We sought the pressure at which the lattice parameter c of Zr2HfTiO8 (Amm2) reaches 10.2734 Å to within 0.0200 Å, using MACE-MPA-0 calculations in MACE 0.3.16. Runs are available at 0, 4, 8, 12 and 16 GPa and at no other settings.

The search started at 0 GPa, where the value obtained was 10.6394 Å.

The next setting, 8 GPa, was selected on physical grounds: the value so far was too high, and pressure usually shortens the lattice parameters. This run gave 10.3796 Å.

The last two results, joined by a straight line, point to about 11.3 GPa. A calculation at the nearest available setting, 12 GPa, gave 10.2802 Å.

The result is within the tolerance, and no further runs were needed. In total the search took three runs.